At which pressure does the lattice parameter b of MgZn5S6 (Cm) reach 3.850 Å, within 0.006 Å? We answer this with MACE-MPA-0 calculations in MACE 0.3.16. Only the settings 0, 2, 4, 6 and 8 GPa can be used.

We start at 0 GPa. The result is 3.885 Å. The current result is too high. It is known that pressure usually shortens the lattice parameters. This points to 2 GPa, which gives 3.849 Å. That is close enough to 3.850 Å. No further runs are needed. For exactly 3.850 Å, interpolation between runs gives a setting of about 1.94 GPa.